To find the thickness of a film with (110) faces at which ZnS (zinc blende) has a surface energy of 0.514 J/m² (within 0.003 J/m²), I ran a series of PBEsol calculations in VASP. Runs are possible at 3.8, 7.6, 11.4 and 15.2 Å and at no other settings.

At 15.2 Å, the calculation gives 0.525 J/m². An extreme setting was used first, and the value it produced is too high. The remaining options are all on one side, so the next run is at 11.4 Å, with the result 0.524 J/m². Going further in the same direction, at 3.8 Å, the result was 0.424 J/m². The target lies between the results at 3.8 Å and 11.4 Å, so the next run was at 7.6 Å, between the two. It gave 0.516 J/m². The result is within the tolerance, which ends the search after four runs.

Below is a summary of every run mentioned above, listed in the order in which it was made.

| thickness (Å) | surface energy (J/m²) |
|---|---|
| 15.2 | 0.525 |
| 11.4 | 0.524 |
| 3.8 | 0.424 |
| 7.6 | 0.516 |